### Films that contain chlorine: selection by ionisation energy

Which of 10 films that contain chlorine has an ionisation energy of 4.61 eV, within 0.09 eV? To answer this, the ionisation energy is computed with PBE, using Quantum ESPRESSO 7.5, for one candidate at a time. The crystal structures were relaxed beforehand with a different method, PBEsol. The following table summarizes the band gap of the candidates, as obtained in earlier calculations.

```
candidate	crystal structure	film	band gap (eV)
NaCl(001)	rock salt	5.6 Å	5.1
CuCl(11-20)	wurtzite	7.4 Å	1.4
Na4H2ICl(11-20)	–	7 Å, I at the surface	3.3
GeSnPCl(11-20)	R3m	7.8 Å	0.5
Na2HCl(11-20)	–	7 Å, Cl at the surface	3.3
Na4H2ClF(11-20)	–	7 Å, F at the surface	2.9
Sr4H7Cl(001)	–	14 Å, Cl at the surface	3.3
LiCl(001)	rock salt	15.4 Å	5.9
NaClO3(001)	P2_1/m	18.7 Å	5.1
Na4H2BrCl(11-20)	–	7 Å, Br at the surface	3.3
```

Earlier results for films that contain chlorine show that those with a larger band gap mostly have a higher ionisation energy. This guides the choice of candidates.

1. The calculation for LiCl(001), the first candidate, gives 7.05 eV.
2. The result lies above the target, so the search turns to CuCl(11-20), whose band gap of 1.4 eV is smaller. Its calculated value is 5.29 eV.
3. Because the last result is too high, the search moves to a crystal with a smaller band gap, namely GeSnPCl(11-20) (0.5 eV). The result is 4.63 eV.

This crystal meets the target of 4.61 eV within the tolerance, and the search ends after three runs.